At what pressure does Al3Co2Ag (Cm) reach a lattice parameter c of 6.5356 Å, to within 0.0030 Å? Calculations with PBE in VASP can settle this. For this one, runs can be done at 0, 1.5, 3 and 4.5 GPa and nowhere in between.

I started at 0 GPa, which gives 6.5621 Å. The value so far is too high. Since pressure usually shortens the lattice parameters, the next setting to try is 3 GPa, and that gives 6.5142 Å.

A straight line through the last two runs reaches the target at about 1.7 GPa. The nearest available setting is 1.5 GPa, which gives 6.5373 Å. That meets the target within the tolerance, and the search ends here.